The question addressed here is which of 10 crystals of two elements has a bulk modulus of 36.94 GPa, within 0.60 GPa. The bulk modulus is calculated with vdW-DF2 in SIESTA, one candidate at a time.

The following table lists the volume per atom of the candidates, taken from earlier calculations.

```
candidate,structure,volume per atom (Å³)
Li3Zn,Fm-3m,15.910
CaTe,zinc blende,45.064
NaCl,rock salt,23.121
Li3Cd,Fm-3m,18.029
AlN,rock salt,8.941
KCl,rock salt,31.625
Li3Ag,Fm-3m,16.776
Li3Au,Fm-3m,15.875
RbCl,rock salt,36.217
CsCl,rock salt,41.745
```

Within crystals of two elements, earlier results show a lower bulk modulus mostly accompanying a larger volume per atom, which guides the selection.

For KCl, the first candidate, the calculated bulk modulus is 22.93 GPa.

With the value too low, NaCl is chosen next for its smaller volume per atom of 23.121 Å³. Its result is 29.61 GPa.

A straight line through the last two results puts the target at a volume per atom of about 13.790 Å³. Of the remaining candidates, Li3Au comes nearest (15.875 Å³), and it gives 37.03 GPa.

This crystal is the one looked for, and no further candidates need to be examined.